Problem: at which pressure does the product of resistivity and mean free path of ZrN (rock salt) reach 6.52 ×10⁻¹⁶ Ω m², within 0.01 ×10⁻¹⁶ Ω m²? We answer this with PBEsol calculations in the unnamed code. Calculations are available only at the following settings: 0, 4, 8 and 16 GPa.

At 16 GPa, the first result is 6.35 ×10⁻¹⁶ Ω m². Here the first result is too low, and it came from an extreme setting. That leaves settings on one side only. Taking 4 GPa next, we obtain 6.52 ×10⁻¹⁶ Ω m². We have reached the target of 6.52 ×10⁻¹⁶ Ω m² within the tolerance, so we stop.